The aim is a work function of 5.16 eV for FeBr2 (single layer), with a tolerance of 0.01 eV. The required biaxial strain in its plane is located by a series of PBEsol calculations in Quantum ESPRESSO 7.5. The settings considered here are restricted to 0, +1, +2 and +4 %.

At +1 %, a value of 5.06 eV is obtained.

Since the value is too low and the direction of change is not yet known, a second calculation is carried out at +4 %, yielding 5.16 eV. With this value, the target of 5.16 eV is met within the tolerance, so the search was ended after two runs.